Find, among 12 point defects in crystals that contain gallium, one with a substitution energy of 0.932 eV within 0.080 eV. Each candidate is calculated in turn with PBEsol in VASP.

From earlier calculations, the candidates have the following values of change in volume per atom.

| candidate | crystal structure | defect | change in volume (%) |
|---|---|---|---|
| Ta3BeGa | Cmmm | Al-doped, cell of 30 atoms | 0.18 |
| Ga4In2AsP5 | Cm | Sn-doped, cell of 24 atoms | 0.75 |
| Al5Ga2As7 | C2 | Mg-doped, cell of 28 atoms | 1.11 |
| AlGa4InP6 | P3m1 | Ti-doped, cell of 36 atoms | 0.64 |
| Al4GaP5 | I-4 | Se-doped, cell of 30 atoms | 0.35 |
| GaN | Cmc2_1 | Mg-doped, −1.2% biaxial strain in the (11-20) plane, cell of 32 atoms | 0.58 |
| GaAlN2 | Cm | In-doped, cell of 36 atoms | 2.29 |
| AlGaIn2O6 | P-6m2 | Si-doped, cell of 40 atoms | 0.68 |
| LiGa2Ir | Heusler | Si-doped, cell of 32 atoms | -0.41 |
| Ga3PN2 | P3m1 | Si-doped, cell of 36 atoms | -0.01 |
| AlGa2P3 | P3m1 | In-doped, cell of 48 atoms | 0.85 |
| AlGa2In2P5 | R3m | Pb-doped, cell of 30 atoms | 1.53 |

Use the trend found earlier for point defects in crystals that contain gallium: a larger change in volume per atom mostly means a higher substitution energy.

Calculating Si-doped LiGa2Ir first yields a substitution energy of -0.120 eV.

Too low, so the next pick has a larger change in volume per atom: Se-doped Al4GaP5, 0.35 %, giving 0.497 eV.

A linear estimate places the target at about 0.89 % in change in volume per atom. Of the remaining crystals, In-doped AlGa2P3 (0.85 %) is nearest. Result: 0.889 eV.

Its value matches 0.932 eV within the tolerance, so this is the crystal looked for.